Target: a uniaxial stress of −2.02 GPa for Ga3InSe4 (P3m1), within 0.20 GPa. The strain along [11-20] under uniaxial stress is varied, and each run is calculated with PBE+D3(BJ) in the unnamed plane-wave code. Results can be obtained for -2.4, -1.2, +1.2 and +2.4 %, but not for intermediate or other settings.

At −1.2 %, the first run yields −0.94 GPa. The value so far is too high. Since more stretching needs more tensile stress, the next setting is −2.4 %, which gives −1.93 GPa. This is within tolerance of the target, −2.02 GPa, and the search ends after two runs.